## Choosing the biaxial strain in its plane for a target film height in MoSeS (single layer)

For MoSeS (single layer), we search for the biaxial strain in its plane that gives a film height of 3.38 Å, with a tolerance of 0.01 Å. The calculations use PET-OMat-S in UPET. Runs can only be done at the following settings: -3, -1.5, 0, +1.5 and +3 %.

At +3 %, our first calculation gives 3.30 Å.
The first run, at the outermost setting, gave a value that is too low. With that, the search can only move in one direction. Next comes 0 %, with a result of 3.38 Å.
That falls within the tolerance, so the search is finished.